### Searching crystals of two elements for a given minimum direct gap

We want to find, among 8 crystals of two elements, a crystal with a minimum direct gap of 1.7 eV, allowing 0.2 eV either way. The minimum direct gap is calculated one candidate after another with PBE0 in VASP. Before these calculations, the structures were relaxed with PBEsol, a different method.

We begin with the mean atomic mass, already known for each candidate and collected in the table.

```
candidate          mean atomic mass (u)
HgS (zinc blende)                116.33
AlF3 (ReO3 type)                  20.99
CdTe (P6_3mc)                    120.00
HfO2 (Pbcn)                       70.16
InSb (wurtzite)                  118.29
PbTe (rock salt)                 167.40
SiGe15 (Pm)                       69.85
V2O5 (Pmmn)                       25.98
```

For crystals of two elements, earlier results indicate that mean atomic mass and minimum direct gap mostly run against each other. A higher mean atomic mass tends to mean a smaller value of minimum direct gap, and we let this steer the search.

1. The first candidate is CdTe, and its minimum direct gap comes out as 2.3 eV.
2. This is too high, so we turn to a crystal with a higher mean atomic mass: PbTe, whose mean atomic mass is 167.40 u. It gives 1.6 eV.

We have therefore found the crystal we were looking for, after two runs in total.